Using PBE in CP2K, we look for the share of In replaced by Al at which the mean nearest-neighbour distance of In3AsP2 (Cm) equals 2.4192 Å to within 0.0080 Å. Only the settings 0, 33.3, 50, 83.3 and 100 % can be computed, and the search is restricted to these values.

The search begins at 50 %, with a result of 2.4599 Å.

Too high so far. We need a second point to see the trend, and a run at 0 % gives 2.6033 Å.

That took us further from the target, so the next run is at 83.3 % instead, giving 2.4200 Å.

That is close enough to the target of 2.4192 Å, and the search stops after three runs.